# Searching crystals that contain aluminium for a target formation energy

The question is which of 11 crystals that contain aluminium reaches a formation energy of -0.91 eV/atom, with a tolerance of 0.08 eV/atom. r2SCAN calculations in VASP 6.6.1 test one candidate at a time. The table lists the mean nearest-neighbour distance for each candidate, taken from earlier calculations.

```
candidate,structure,mean nearest-neighbour distance (Å)
InAlN2,I-42d,1.964
Ti6AlSn,P-6m2,2.881
Sc2Al3InCu3O12,Cm,1.918
AlInSbP,P3m1,2.496
Mn2AlGaSn2,P4mm,2.692
Al2Ga2InAs5,R3m,2.469
Al2AgAuO4,C2/m,1.958
Al2Ga2SbAs3,P3m1,2.482
La3AlN,Pm-3m,2.759
AlGaSe2,I4/mcm,2.575
Al5InN6,Cm,1.904
```

For crystals that contain aluminium, earlier results show that the formation energy is mostly higher when the mean nearest-neighbour distance is larger, so the next candidate is chosen with that in mind. Calculated first, Mn2AlGaSn2 gives a formation energy of -0.09 eV/atom. The result is too high. Next is Al2Ga2SbAs3, whose mean nearest-neighbour distance is smaller at 2.482 Å, and it gives -0.44 eV/atom. Too high, so the search moves to a smaller mean nearest-neighbour distance. Al2Ga2InAs5, at 2.469 Å, gives -0.49 eV/atom. That is too high, so a crystal with a smaller mean nearest-neighbour distance comes next: InAlN2, with 1.964 Å. It gives -0.87 eV/atom. This crystal meets the target within the tolerance, which ends the search.